Search over strain along [100] under uniaxial stress for a set minimum direct gap in Al3B5N8 (Cm)

We want the strain along [100] under uniaxial stress that brings the minimum direct gap of Al3B5N8 (Cm) to 4.52 eV, give or take 0.01 eV. Calculations with HSE06@PBE, run in GPAW, are used to find it. The crystal structures had been relaxed beforehand with r2SCAN. Worth bearing in mind that runs are limited to -2, -1, 0, +1 and +2 %.

First run at 0 %: 4.68 eV.

That is too high, and one run does not show which way to go, so a second run is made at −2 %. It gives 4.53 eV.

That is within the tolerance of the target, so the search stops here after two runs.